# Screening of crystals that contain selenium for a target maximum zone-centre phonon frequency without LO shift

Which of 10 crystals that contain selenium has a maximum zone-centre phonon frequency without LO shift of 209 cm⁻¹, within 7 cm⁻¹? The maximum zone-centre phonon frequency without LO shift is calculated with rVV10 in VASP 6.6.1, one candidate at a time. Each candidate's volume per atom, as found in earlier calculations, appears in the table below.

| candidate | structure | volume per atom (Å³) |
|---|---|---|
| Ga4TeSe3 | P3m1 | 27.3 |
| WSe3 | ReO3 type | 31.0 |
| PdSeS | P2_1/c | 21.3 |
| MgGa2Se4 | R-3m | 25.2 |
| MoTeSe | P6_3mc | 23.9 |
| Hf2SeS3 | Cm | 23.5 |
| ZrSeS | P3m1 | 24.6 |
| PtSnSe4 | P-3m1 | 24.3 |
| Al4TeSeS2 | P3m1 | 25.4 |
| WMoSe4 | P-6m2 | 21.5 |

For crystals that contain selenium, earlier results link a larger volume per atom to a lower maximum zone-centre phonon frequency without LO shift in most cases. The choice of the next candidate follows this trend.

The first candidate is Ga4TeSe3, with a maximum zone-centre phonon frequency without LO shift of 281 cm⁻¹. The value is too high. With a larger volume per atom of 31.0 Å³, WSe3 is next and gives 213 cm⁻¹. Its result meets the target of 209 cm⁻¹ within the tolerance, and the search among the crystals ends.